# Finding the strain along [111] under uniaxial stress at which AlB3N4 (P-43m) reaches a wanted mean nearest-neighbour distance

At which strain along [111] under uniaxial stress does the mean nearest-neighbour distance of AlB3N4 (P-43m) reach 1.646 Å, within 0.001 Å? We answer this with SevenNet-0 calculations in SevenNet. Runs can be performed at 0, +1.5, +3 and +4.5 %, but not at any intermediate setting.

We start at +4.5 %, which gives 1.636 Å. Our first choice was an extreme setting, and its result was too low. All remaining candidates therefore lie on one side, and +3 % comes next, with a result of 1.640 Å. Going further in the same direction, to +1.5 %, yields 1.643 Å. A straight line through the last two runs reaches the target at about 0.0 %. The nearest available setting, 0 %, gives 1.645 Å. This matches the target of 1.646 Å within the tolerance, so the search ends.